This entry searches 10 crystals of space group P3m1 for one whose elastic constant C11 is 110.8 GPa to within 10.0 GPa. Candidates are calculated one after another with SevenNet-l3i5, using SevenNet 0.13.0. The following table gives, for each candidate, the mean nearest-neighbour distance obtained in earlier calculations.

| candidate | mean nearest-neighbour distance (Å) |
|---|---|
| Si5SnPbC5 | 1.9912 |
| HfTiVN3 | 2.1326 |
| ZnCd5Se3S3 | 2.5675 |
| NbMoN | 2.1343 |
| Si7GeC8 | 1.9022 |
| ZrWC | 2.1677 |
| Si3GeSn2 | 2.4946 |
| AlCoCuIr | 2.5417 |
| CoHgAsBr | 2.3834 |
| LaLuSO2 | 2.2340 |

Earlier results for crystals of space group P3m1 show that those with a larger mean nearest-neighbour distance mostly have a lower elastic constant C11, and this guides the choice of candidates.

First to be calculated is Si7GeC8, which comes out at 393.6 GPa. That is too high, so a crystal with a larger mean nearest-neighbour distance is chosen next: CoHgAsBr, whose mean nearest-neighbour distance is 2.3834 Å. It gives 38.5 GPa. Following a straight line through the last two results, the target should lie at a mean nearest-neighbour distance of about 2.2854 Å. The nearest candidate still available is LaLuSO2, with 2.2340 Å, and it gives 114.5 GPa. This result lies within the tolerance, and the crystal is the one sought.